In this exercise we ask at which biaxial strain in the (001) plane the density of states near the Fermi level of IrRu3 (Pmm2) reaches 0.938 states/eV per atom, within 0.007 states/eV per atom. We answer the question with PBE calculations in SIESTA. For this task, the runs have been set up at 0, +1.5, +3 and +4.5 % and at no other settings.

We begin with a run at 0 %, which gives 0.860 states/eV per atom. Run one took an extreme setting and fell short. Settings on one side are all that is left. Trying +1.5 % gives 0.891 states/eV per atom. Since the last step helped but fell short, we take a further step to +4.5 %. The result is 0.990 states/eV per atom. The linear estimate based on the last two runs is about +2.9 %. Since +3 % is the nearest setting we have, we run there and find 0.933 states/eV per atom. At +3 % the result of 0.933 states/eV per atom lies within the tolerance, and after four runs the search is complete.